Goal of this workflow: a net spin moment per atom of 0.95 μB (within 0.01 μB) for HfFe2 (P6_3/mmc), reached by adjusting the biaxial strain in the (0001) plane. Each run is an AM05 calculation in SIESTA 5.4.2. The geometries going into these calculations come from a prior relaxation with PBEsol. The set of settings that can be run is fixed to -2, -1, 0, +1 and +2 %.

Our first setting is 0 %, which gives 0.97 μB.
This is too high. To find out which way the value moves, we make a second run at +2 % and get 1.00 μB.
Going by a straight line through the two latest results, the target should be at roughly −1.3 %. So we take −1 %, the nearest available, and obtain 0.95 μB.
Since the value is within the tolerance, the workflow stops at this point.